I look for an electron affinity of 4.442 eV, within 0.040 eV, among 13 films that contain arsenic. The calculations are done with PBE in VASP 6.6.1, one crystal at a time.

The table below lists the band gap of every candidate, taken from earlier calculations.

| candidate | crystal structure | film | band gap (eV) |
|---|---|---|---|
| LaAsO3(001) | P2_1/m | 18.2 Å | 2.7 |
| MgSiAs2(010) | Pna2_1 | 4.2 Å | 1.4 |
| In5Sb2As2P(11-20) | R3m | 4.5 Å | 1.3 |
| In5As4P(100) | I-4m2 | 4.3 Å | 1.4 |
| Al2GaAsP2(010) | Imm2 | 17.8 Å | 1.0 |
| GaAs(110) | zinc blende | 4.1 Å | 1.5 |
| GaInAs2(010) | Cm | 10.5 Å | 0.7 |
| ScAsO4(110) | I4_1/amd | 9.7 Å | 3.2 |
| AlGa2SbAs2(100) | I-4m2 | 8.4 Å | 0.8 |
| AgBiAsI(11-20) | P3m1 | 4.3 Å | 1.2 |
| Ga5AsP4(11-20) | R3m | 5.9 Å | 0.5 |
| Ga2In3As5(010) | Cm | 4.2 Å | 1.5 |
| In6Sb3AsP2(10-10) | P31m | 6.7 Å | 0.8 |

Within films that contain arsenic, earlier results point to a trend: the band gap and the electron affinity mostly move in opposite directions. I choose the next candidate with this in mind.

The first candidate is AlGa2SbAs2(100). It gives 3.984 eV.

Too low, then. I move to Ga5AsP4(11-20), whose band gap is smaller at 0.5 eV, and get 4.848 eV.

From a linear estimate based on the last two results, the target should lie near a band gap of 0.6 eV. The closest remaining candidate is GaInAs2(010) (0.7 eV). It gives 4.167 eV.

Let me sum up where the search stands after three runs. Judging by the results and the rule I followed, the band gap I need lies between 0.5 eV and 0.7 eV. No candidate left untried has a band gap in that window. The best I found was 4.167 eV, for GaInAs2(010).